From a set of 13 crystals of space group Pmm2 that contain phosphorus, a crystal with a Debye temperature of 222.91 K, within 10.00 K, is to be found. For this, PBEsol calculations in the unnamed code are carried out on one candidate after another. The mean nearest-neighbour distance of each candidate is known from earlier calculations and is listed below.

| candidate | mean nearest-neighbour distance (Å) |
|---|---|
| GaIn5SbP5 | 2.5355 |
| Al6Sb5P | 2.5668 |
| In6Sb3AsP2 | 2.6749 |
| AlGa3Sb3P | 2.5540 |
| TaGaCd2P4 | 2.3945 |
| AlTlAsP | 2.4650 |
| AlIn3SbAsP2 | 2.5210 |
| AlGaPN | 2.0635 |
| Al4SbAsP2 | 2.4328 |
| TaWMo2P4 | 2.4501 |
| In6Sb5P | 2.7310 |
| Ta2WMoP4 | 2.4712 |
| Ga6Sb3AsP2 | 2.4932 |

Earlier results show a trend for crystals of space group Pmm2 that contain phosphorus: those with a larger mean nearest-neighbour distance mostly have a lower Debye temperature. Candidates are chosen with this in mind.

The first candidate is AlGaPN, with a calculated Debye temperature of 544.87 K. Because the result lies above the target, the choice falls on a crystal with a larger mean nearest-neighbour distance, namely Ga6Sb3AsP2 (2.4932 Å). The calculated value is 306.09 K. From the last two results, a straight line gives a mean nearest-neighbour distance of about 2.6429 Å as the estimate for the target. The candidate closest to it among those remaining is In6Sb3AsP2 (2.6749 Å), for which the calculation gives 222.68 K. This lies within the tolerance, and the crystal is accordingly the one being looked for.